The question is which of 12 crystals that contain gallium has a minimum direct gap of 0.585 eV, within 0.100 eV. The minimum direct gap is calculated with LDA in VASP, one candidate at a time.

The mean nearest-neighbour distance of every candidate is available from previous calculations, listed below.

| candidate | structure | mean nearest-neighbour distance (Å) |
|---|---|---|
| ScGaCu2O4 | P-3m1 | 1.86 |
| Ga3AsP2 | Imm2 | 2.35 |
| GaIn3N4 | P6_3mc | 2.01 |
| Ga3AlAs4 | P3m1 | 2.43 |
| AlGaIn2N4 | P-4m2 | 1.98 |
| Sr2NbGaO6 | P4/mmm | 2.08 |
| GaN | R-3m | 1.73 |
| YGa2N3 | P2_1/m | 1.96 |
| GaInAsP | Pm | 2.41 |
| Al2Ga3BN6 | Cm | 1.78 |
| GaBN2 | P-62m | 1.55 |
| TaGaO4 | P1 | 1.84 |

Among crystals that contain gallium, a larger mean nearest-neighbour distance has mostly gone together with a smaller minimum direct gap in earlier results, and we can use that to pick candidates. First up is Al2Ga3BN6, with a minimum direct gap of 3.191 eV. Too high. A larger mean nearest-neighbour distance should help, so Ga3AlAs4 is next, with a mean nearest-neighbour distance of 2.43 Å, and it gives 0.633 eV. So this crystal is the one, found after two runs.